For MgPbSeS (R3m), the question is which pressure yields a band gap of 1.72 eV within 0.01 eV. Calculations with PBE, carried out in GPAW, provide the answer. Calculations are available only at the following settings: 0, 2, 4 and 6 GPa.

At 6 GPa, the initial run returns 1.58 eV. With the extreme setting already giving too low a value, the search can only proceed in one direction. The next run therefore uses 4 GPa, and the value it gives is 1.65 eV. A straight line through the last two runs reaches the target at about 2.0 GPa. The nearest available setting is 2 GPa, which gives 1.72 eV. This meets the target of 1.72 eV within the tolerance, which concludes the search after three runs.